The task was to find a crystal with an ionisation energy of 8.0 eV, within 0.1 eV, among 9 films that contain tantalum. Calculations used r2SCAN+D3(BJ)-ATM in the unnamed plane-wave code, one crystal after another.

The band gap of every candidate was already known from earlier calculations. Here they are.

| candidate | crystal structure | film | band gap (eV) |
|---|---|---|---|
| SrTa2O6(11-20) | P-31m | 10.6 Å | 4.70 |
| Sc2TaNbO8(010) | Cmmm | 6.9 Å | 3.51 |
| LaTaO4(010) | P2/c | 11.3 Å | 4.42 |
| TaAlO4(001) | C2/m | 12.3 Å | 4.41 |
| LiTaO3(11-20) | R3c | 10.4 Å | 4.01 |
| TaNO(010) | P2_1/c | 5.1 Å | 0.95 |
| Ta2O5(010) | Cmmm | 19.5 Å | 1.42 |
| TaNbO5(010) | P2_1/m | 7.7 Å | 2.96 |
| ScHfTaO6(100) | P4_2nm | 4.8 Å | 4.51 |

The choice followed earlier results for films that contain tantalum. In these, the ionisation energy was mostly higher where the band gap was larger.

The search began with LaTaO4(010), which gave 7.0 eV.

This was too low. We picked SrTa2O6(11-20), with a larger band gap of 4.70 eV. The result was 8.0 eV.

This was the one. It met the target of 8.0 eV, and the search ended after two runs.